Here we have 9 crystals that contain nitrogen. We want one whose band gap is 4.9 eV, give or take 0.1 eV. The runs use r2SCAN in VASP, one candidate at a time. We did not relax the structures again. They had been relaxed with rev-vdW-DF2 before.

We start from the mean atomic mass, which is known for all candidates:

| candidate | structure | mean atomic mass (u) |
|---|---|---|
| BN | P-6m2 | 12.4 |
| Pd2NCl | P-6m2 | 65.6 |
| In2B2AsN3 | P-6m2 | 46.0 |
| AlGaB2N4 | P3m1 | 21.8 |
| AlB4PN4 | Cm | 15.7 |
| Al2B2AsN3 | P-6m2 | 24.1 |
| Ga3B3SbN5 | P3m1 | 36.1 |
| InBN2 | Pmm2 | 38.4 |
| Ga2B2AsN3 | P-6m2 | 34.8 |

Earlier results hold a useful hint for crystals that contain nitrogen. Those with a higher mean atomic mass tend to have a smaller band gap. So the mean atomic mass guides the search.

First we calculate Pd2NCl. Its band gap is 0.0 eV.

Too low. We need a lower mean atomic mass, so we take BN (12.4 u). It gives 4.9 eV.

With this crystal the search is complete.